## Searching crystals that contain lanthanum for a target band gap

Which of 13 crystals that contain lanthanum has a band gap of 0.4 eV, within 0.1 eV? The band gap is calculated for one candidate at a time with AM05 in VASP. Structure relaxation had been done beforehand with r2SCAN.

The candidates and their known mean atomic masses:

```
candidate           mean atomic mass (u)
LaYIn2O6 (P3m1)                     55.3
NaLaZr2O6 (P4/mmm)                  44.0
La2TiO5 (Pnma)                      50.7
La2AlFeSe6 (Fm-3m)                  83.4
LaMnPO (P4/nmm)                     60.2
NaLaSn2O6 (P4/mmm)                  49.5
LaYV2O8 (I-4)                       38.1
La2LuY3O9 (P3m1)                    57.6
KLaZr2O6 (P4/mmm)                   45.6
La2MnAlSe6 (Fm-3m)                  83.4
La2In8Co (P4/mmm)                  114.1
Ca2LaTaO6 (C2/m)                    49.6
La2AlBiO6 (P4/mmm)                  61.0
```

The choice follows a trend from earlier results for crystals that contain lanthanum: where the mean atomic mass is higher, the band gap is mostly smaller.

1. La2AlBiO6 is calculated first and gives 0.0 eV.
2. To raise the value, the next choice has a lower mean atomic mass: LaYIn2O6, with 55.3 u, giving 1.5 eV.
3. A linear estimate from the last two results places the target near a mean atomic mass of 59.5 u. The closest candidate left is LaMnPO, at 60.2 u, which yields 0.4 eV.

This crystal is the match, and the search concludes.